This section records a search for the biaxial strain in the (10-10) plane that brings the mean nearest-neighbour distance of ZnSiN2 (P3m1) to 1.784 Å, with a tolerance of 0.001 Å. All runs use PET-OMAD-S in UPET. Calculations are available only at the following settings: -1, 0, +1 and +2 %.

Starting at 0 %, the result is 1.782 Å.

The next run uses +1 % and gives 1.784 Å. This choice follows from the value so far being too low, since stretching a crystal usually moves its atoms apart. This value is acceptable, being within the tolerance, and the search concludes with two runs in all.